# Adjustment of biaxial strain in the (001) plane for a prescribed minimum direct gap of TaVO5 (C2/m)

At which biaxial strain in the (001) plane does the minimum direct gap of TaVO5 (C2/m) reach 1.553 eV, within 0.008 eV? This is determined by calculations with PBE in VASP 6.6.1. No settings other than -1, 0, +1 and +2 % were considered in the calculations.

The search is started at +1 %, where 1.610 eV is obtained.

The value is too high. Since one run does not show which way to go, a second run is made at -1 %. It gives 1.710 eV.

The last two runs, joined by a straight line, place the target at about +2.1 %. At +2 %, the nearest setting available, 1.554 eV is obtained.

The deviation from the target is within the tolerance. The search was therefore closed.